# The strain along [0001] under uniaxial stress at which CrSi2 (P6_422) attains a chosen uniaxial stress

The aim here is to find the strain along [0001] under uniaxial stress at which CrSi2 (P6_422) has a uniaxial stress of −8.1 GPa to within 1.0 GPa. We address this with rSCAN in GPAW. Runs are available at -2.4, -1.2, +1.2 and +2.4 % and at no other settings.

Our first calculation was done at +2.4 %. It yields 8.5 GPa.

The value so far is too high. Since more stretching needs more tensile stress, the next run moved to +1.2 %, which gave 4.5 GPa.

The linear estimate based on the last two runs is about −2.6 %. Running at −2.4 %, the nearest setting on offer, gives −10.2 GPa.

Since the target falls between the values obtained at −2.4 % and +1.2 %, the next run was placed at −1.2 %, which yields −4.9 GPa.

We could not find a setting within the tolerance of the target. The neighbouring settings −2.4 % and −1.2 % give results on either side of −8.1 GPa, and −2.4 % is the closer one at −10.2 GPa. A linear estimate between them reaches the target near −1.9 %.